### Candidate crystals that contain titanium for a prescribed formation energy

Which of 15 crystals that contain titanium has a formation energy of -0.7606 eV/atom, within 0.1000 eV/atom? Calculations with r2SCAN in the unnamed plane-wave code are run for one candidate at a time.

Earlier calculations give the mean nearest-neighbour distance of each candidate. The values are listed below.

```
candidate,mean nearest-neighbour distance (Å)
Ti2SiGeO8 (C2),1.70
Ti2O3 (R-3c),2.01
Ti2Sn3O10 (P-42_1m),1.99
Ti2AlC (R3m),2.30
TiIn (Pmma),2.90
HfTiN2 (R3m),2.03
Ti2Pt3Ir3B2 (P4mm),2.18
BaSrZrTiO6 (P4_2/mmc),2.16
Zr4Ti4ZnAg3 (I4mm),2.84
Ti3W3Si4 (Amm2),2.47
ScTi3Al12 (P4mm),2.76
ZrTi2Pb3O9 (Cm),2.01
TiNbAl4 (Amm2),2.71
TiVSi4 (Amm2),2.47
Ti3W3SiGe2 (P-62m),2.56
```

Earlier work on crystals that contain titanium links the mean nearest-neighbour distance to the formation energy. Where the mean nearest-neighbour distance is larger, the formation energy is mostly higher as well. This guides the selection. First, BaSrZrTiO6 is examined. Its formation energy is -3.5007 eV/atom. The value falls short of the target, so the search moves to a larger mean nearest-neighbour distance. The next candidate, TiIn, has 2.90 Å. It yields -0.1811 eV/atom. A linear estimate from the last two results places the target near a mean nearest-neighbour distance of 2.77 Å. The closest remaining candidate is ScTi3Al12, at 2.76 Å. Its result is -0.4448 eV/atom. Drawing a straight line through the two latest results gives a mean nearest-neighbour distance of roughly 2.59 Å. Among those left, Ti3W3SiGe2 lies nearest, at 2.56 Å. It yields -0.4157 eV/atom. With Ti3W3SiGe2, the value moved away from the target instead of toward it. The mean nearest-neighbour distance does not account for everything. The search is continued. Since the result is too high, a candidate with a smaller mean nearest-neighbour distance is chosen. Ti3W3Si4 has a mean nearest-neighbour distance of 2.47 Å and gives -0.5360 eV/atom. A straight line through the last two results puts the target at a mean nearest-neighbour distance of about 2.30 Å. Of the remaining candidates, Ti2AlC comes nearest, with 2.30 Å. It gives -0.8030 eV/atom. This crystal is therefore the one sought, and the search ends.